## Screening of crystals of four elements for a target band gap

To identify a crystal with a band gap of 1.885 eV (tolerance 0.200 eV) among 14 crystals of four elements, candidates were calculated sequentially with HSE06@PBE in GPAW. Geometry relaxation had been carried out with r2SCAN and was not repeated here. The mean atomic mass of each candidate is already known and is listed below.

| candidate | structure | mean atomic mass (u) |
|---|---|---|
| SrSn2PbO6 | P-6m2 | 63 |
| CdPbTeS | R3m | 120 |
| LaZrNO2 | Imma | 55 |
| HfCd4SnO8 | P2/m | 62 |
| K3NaSe2O6 | P-3 | 33 |
| Mg2Zn2SeS3 | P3m1 | 44 |
| MgZnGeO4 | C2/m | 32 |
| NaTeHO4 | P2_1/c | 31 |
| La2LuAlO6 | P4/mmm | 58 |
| Cd4SiSnO8 | F-43m | 52 |
| CsCdBr2Cl | P4/mmm | 88 |
| Zn4Cd2Te3S3 | Cm | 80 |
| LaLuAl2O6 | R32 | 46 |
| Mg6TeSe3S2 | P3m1 | 48 |

The selection uses a trend from earlier results for crystals of four elements: where the mean atomic mass is higher, the band gap is mostly smaller.

The search starts with NaTeHO4, which gives 4.254 eV. Since the value is above the target, SrSn2PbO6 is chosen next for its higher mean atomic mass of 63 u. It yields 4.030 eV. Above target. Next is CsCdBr2Cl, with a higher mean atomic mass (88 u). Result: 2.007 eV. The result matches the target, which identifies this crystal as the one sought and ends the search.